Finding the strain along [0001] under uniaxial stress that gives TaMoN2 (P3m1) a desired transverse strain

The aim here is to find the strain along [0001] under uniaxial stress at which TaMoN2 (P3m1) has a transverse strain of -0.23 % to within 0.03 %. We address this with PBEsol in VASP 6.6.1. Runs are available at -1, -0.5, +0.5 and +1 % and at no other settings.

Beginning at +0.5 %, we find -0.13 %. The value so far is too high. Since a crystal that is stretched in one direction usually shrinks across it, the next run moved to +1 %, which gave -0.25 %. The result falls within the tolerance, so this setting is the one we keep.